At which pressure does the volume per atom of ZnSn3O4 (R3m) reach 16.441 Å³, within 0.030 Å³? Calculations with rev-vdW-DF2 in VASP are used to find out. Runs can be done only at 0, 0.5, 1 and 2 GPa, and at no other settings.

The first run, at 0 GPa, gives 16.990 Å³. The value so far is too high. Since pressure lowers the volume per atom, the next run uses 1 GPa, which gives 16.685 Å³. By a linear estimate from the last two points, the target sits at about 1.80 GPa. The run at 2 GPa, the closest available, gives 16.423 Å³. This result is within tolerance, and the search is done.